The search covers 11 crystals that contain lanthanum. Target: a minimum direct gap of 2.3 eV, within 0.1 eV. Each candidate is calculated in turn, with PBE in the unnamed code. Earlier calculations give the formation energy of each candidate:

```
candidate      structure  formation energy (eV/atom)
LaMnFeIr2As12        P-1                       -0.48
La2YAlO6              Pm                       -3.26
KLaZrTiO6           P2/m                       -3.07
NaLaZrTiO6          P2/m                       -3.06
LiLaZrTiO6          P2/m                       -3.03
La4ZnPdO8           C2/m                       -2.56
LaTa2AlS8             Cm                       -1.11
LaSc2AlO6             R3                       -3.25
LaF3               Fm-3m                       -3.96
La4Se3N2            Pnnm                       -1.84
LaScTa2S8             Cm                       -1.26
```

The choice is guided by earlier results for crystals that contain lanthanum. There, a higher formation energy usually means a smaller minimum direct gap.

The opening candidate, La4ZnPdO8, yields 1.3 eV. The result falls short of the target. So the search moves to a lower formation energy, picking La2YAlO6 (-3.26 eV/atom). The result is 3.4 eV. Linear estimate for the formation energy: about -2.89 eV/atom. Nearest remaining candidate: LiLaZrTiO6, at -3.03 eV/atom. Result: 2.3 eV. This is the crystal sought. The search ends after three runs.